A search through crystals with the zinc-blende structure for a given lattice parameter a

Which of 13 crystals with the zinc-blende structure has a lattice parameter a of 5.403 Å, within 0.060 Å? To find out, the lattice parameter a is calculated with SevenNet-0+D3(BJ) in SevenNet 0.13.0, one candidate at a time.

For every candidate, the mean atomic mass is known in advance and given in the following table.

```
candidate	mean atomic mass (u)
GaN	41.87
HgTe	164.09
CuI	95.22
HgS	116.33
GaAs	72.32
CdS	72.23
ZnS	48.72
LiBr	43.42
MgO	20.15
BeO	12.51
MgSe	51.64
InP	72.90
GaSb	95.74
```

Past results for crystals with the zinc-blende structure suggest that a higher mean atomic mass mostly comes with a larger lattice parameter a. The search leans on that tendency when picking candidates.

To start with, GaN is calculated and gives 4.517 Å. Being too low, the result points towards a higher mean atomic mass, so GaSb is tried next. Its mean atomic mass is 95.74 u, and it yields 6.128 Å. Drawing a straight line through the two latest results suggests a mean atomic mass of roughly 71.50 u. The nearest remaining candidate is CdS, at 72.23 u, which yields 5.869 Å. Since the value is above the target, the search moves to a crystal with a lower mean atomic mass, namely ZnS (48.72 u), which gives 5.385 Å. With that, the target of 5.403 Å is met within the tolerance, and the search has found its crystal after four runs.